The task is to find the strain along [001] under uniaxial stress at which the minimum direct gap of ZrO2 (I4_1/amd) reaches 4.132 eV, within 0.004 eV. This is answered by calculations with PBE in Quantum ESPRESSO. All calculations use crystal structures that had previously been relaxed with PBEsol. Runs are possible at -2.25, -1.5, -0.75 and 0 %, and at no intermediate or other setting.

The initial calculation at 0 % yields 4.187 eV.

The first run, at the extreme setting, gave a value that was too high, which leaves only one direction open. The run at -0.75 % comes next and yields 4.159 eV.

Taking the last two runs and assuming a straight line, the target is expected near -1.47 %. The nearest possible setting is -1.5 %, and it gives 4.130 eV.

The target is thus met within the tolerance, and the search concludes after three runs.